**Finding a crystal with a given mean nearest-neighbour distance among crystals that contain bismuth**

Here we search 11 crystals that contain bismuth for one whose mean nearest-neighbour distance comes to 1.996 Å within 0.040 Å. Calculations with LDA in GPAW 26.7.0 are run for one candidate at a time. To guide the search, we can use the mean atomic mass of each candidate, which is already known and given in the table.

```
candidate     structure  mean atomic mass (u)
GaBiO3         P6_3/mmc                    65
Bi2Se3            P-3m1                   131
BiSe3            P4/mmm                   111
KSnBi            P6_3mc                   122
Bi2SbS3           P-3m1                   106
Ba2TaBiO6         Fm-3m                    76
Tl2BiSb           P-4m2                   185
BaLiBi         P6_3/mmc                   118
GeBi2S4           I-4m2                    88
LuPtBi     half-Heusler                   193
Al2BiAs             R3m                    84
```

Our choice was guided by earlier results for crystals that contain bismuth, which show that those with a higher mean atomic mass mostly also have a larger mean nearest-neighbour distance.

Our first choice is Tl2BiSb, with a calculated mean nearest-neighbour distance of 2.864 Å.

The result is above the target. Following the rule of thumb, we turn to a lower mean atomic mass and try Al2BiAs (84 u), which gives 2.518 Å.

That is too high. The next candidate should have a lower mean atomic mass, so we choose GaBiO3, with 65 u, and obtain 2.022 Å.

This is the crystal we were looking for, so the search ends here after three runs.